This section searches 13 crystals that contain hafnium for a formation energy of -1.619 eV/atom, with a tolerance of 0.100 eV/atom. The formation energy is calculated for each candidate in turn, with PBEsol in CP2K. The candidates and their known mean atomic mass are as follows:

\begin{tabular}{lrr}
\hline
candidate & structure & mean atomic mass (u) \\
\hline
HfSnTe4 & Imma & 134.60 \\
HfAl & WC type & 102.74 \\
HfNiSi & half-Heusler & 88.42 \\
Hf2Nb2PC2N & I4/mmm & 76.47 \\
Hf4NbN5 & I4/mmm & 87.69 \\
Ba2Hf2Te3Se3 & P-6m2 & 125.14 \\
HfSiGeSnO8 & I-4m2 & 43.83 \\
Hf4ZnPt & C2/m & 162.40 \\
HfTaW2Mo2 & Imm2 & 153.17 \\
HfTi2MoN4 & P4/mmm & 53.28 \\
Hf3TiN4 & P4/mmm & 79.92 \\
HfSiO4 & F222 & 45.10 \\
SrHfO3 & P4/mbm & 62.82 \\
\hline
\end{tabular}

In earlier results for crystals that contain hafnium, mean atomic mass and formation energy have mostly risen together, a higher mean atomic mass going with a higher formation energy. This helps decide which candidate to try. First, Ba2Hf2Te3Se3 is calculated. Its formation energy is -1.387 eV/atom. Since the value is too high, the search turns to a lower mean atomic mass, choosing HfAl (102.74 u). It gives -0.253 eV/atom. With HfAl, the value moved the wrong way despite the rule of thumb, showing that the mean atomic mass alone does not decide the outcome. The search continues from here. Since the value is too high, the search turns to a lower mean atomic mass, choosing HfTi2MoN4 (53.28 u). It gives -1.617 eV/atom. With this result the target is met, and the search among the crystals is complete.